The question is which of 12 crystals of four elements has an elastic constant C12 of 106.3 GPa, within 6.0 GPa. The elastic constant C12 is calculated with PET-MAD-S 1.6 in UPET, one candidate at a time.

Here is the mean nearest-neighbour distance for each candidate, taken from earlier calculations:

```
candidate	mean nearest-neighbour distance (Å)
WMoSiGe (P3m1)	2.51
K2Be2SbAs (P-6m2)	2.72
AlRuWC (P-6m2)	2.24
Mg3Cd4Te6Se (R3m)	2.78
BaSrHgAs2 (P3m1)	3.03
Sr6GeSN2 (P4/mmm)	2.74
VW2CN2 (P3m1)	2.14
Zr3Ta2CN4 (I4/mmm)	2.23
AlGaInAs3 (I4mm)	2.54
InB5Sb4As2 (P3m1)	2.22
CsGeI2F (P4/mmm)	2.86
TiNbAlC (R3m)	2.32
```

Earlier results for crystals of four elements show that those with a larger mean nearest-neighbour distance mostly have a lower elastic constant C12, which helps guide the choice. The first candidate is TiNbAlC, and its elastic constant C12 comes out as 65.8 GPa. Since the result is below the target, I picked VW2CN2, with a smaller mean nearest-neighbour distance of 2.14 Å, and got 180.6 GPa. Drawing a straight line through the last two points, the target sits near a mean nearest-neighbour distance of 2.26 Å. The closest remaining candidate is AlRuWC at 2.24 Å, which gives 108.1 GPa. Close enough: this is the crystal that was wanted.